Goal: a mean nearest-neighbour distance of 2.92 Å (tolerance 0.03 Å) among 13 crystals of space group I4/mmm. Method: PBEsol in Quantum ESPRESSO 7.5, one candidate per run.

Known mean atomic mass of the candidates:

| candidate | mean atomic mass (u) |
|---|---|
| NiCuIr2 | 126.67 |
| SnPb4Te5 | 158.55 |
| Li2SiN2 | 14.00 |
| Mo4N3 | 60.83 |
| Zr2Pb3Te7 | 141.44 |
| TaSi2 | 79.04 |
| HfTa2C3 | 96.07 |
| Zn3Br4F2 | 61.53 |
| Y2Sc3N5 | 38.27 |
| ZrHf2Ti2N5 | 61.40 |
| SnH2 | 40.24 |
| K2MnF4 | 29.88 |
| K2SrTa2O7 | 53.31 |

For crystals of space group I4/mmm, earlier results show that a higher mean atomic mass mostly goes with a larger mean nearest-neighbour distance, and I choose the next candidate on that basis.

Starting candidate: HfTa2C3, result 2.22 Å. Since the value falls short of the target, I took SnPb4Te5, whose mean atomic mass is higher at 158.55 u. The result was 3.19 Å. By a linear estimate from the last two results, the target corresponds to a mean atomic mass near 141.16 u. The closest candidate left is Zr2Pb3Te7, at 141.44 u. It gave 2.92 Å. That matches the target of 2.92 Å within the tolerance, so this is the crystal I was after.